### Screening crystals of space group R3m for one particular band gap

The task is to find, among 16 crystals of space group R3m, one with a band gap of 2.16 eV, give or take 0.09 eV. Each candidate is calculated in turn with r2SCAN+rVV10 in VASP. A separate method, PBEsol, was used to relax the structures first. The mean atomic mass of each candidate is known in advance, as the table shows:

```json
[
  {"candidate": "Si2GeSn", "mean atomic mass (u)": 61.9},
  {"candidate": "TiWCN", "mean atomic mass (u)": 64.4},
  {"candidate": "Y2Sc2InN5", "mean atomic mass (u)": 45.3},
  {"candidate": "Ga3InP4", "mean atomic mass (u)": 56.0},
  {"candidate": "SiC", "mean atomic mass (u)": 20.0},
  {"candidate": "Co3Sn2TeSe", "mean atomic mass (u)": 88.7},
  {"candidate": "TiSi4C5", "mean atomic mass (u)": 22.0},
  {"candidate": "TiNbCN", "mean atomic mass (u)": 41.7},
  {"candidate": "Y2Sc2GaN5", "mean atomic mass (u)": 40.7},
  {"candidate": "Hg5Te4Se", "mean atomic mass (u)": 159.2},
  {"candidate": "Ga2AsP", "mean atomic mass (u)": 61.3},
  {"candidate": "ZrCdSb2", "mean atomic mass (u)": 111.8},
  {"candidate": "YSc3InN5", "mean atomic mass (u)": 40.9},
  {"candidate": "YSbTeSe", "mean atomic mass (u)": 104.3},
  {"candidate": "ZnAlInO4", "mean atomic mass (u)": 38.7},
  {"candidate": "Cs2TeBr3Cl3", "mean atomic mass (u)": 82.2}
]
```

In earlier results for crystals of space group R3m, those with a higher mean atomic mass mostly had a smaller band gap. This rule shapes which candidate comes next. First up is Hg5Te4Se, with a result of 0.00 eV. The result falls short. We turn to a crystal with a lower mean atomic mass: TiWCN, at 64.4 u. Its result is 0.00 eV. This is below the target. A candidate with a lower mean atomic mass should help, and SiC has one, at 20.0 u. Its result is 2.19 eV. That result is close enough to the target of 2.16 eV. The search ends with this crystal.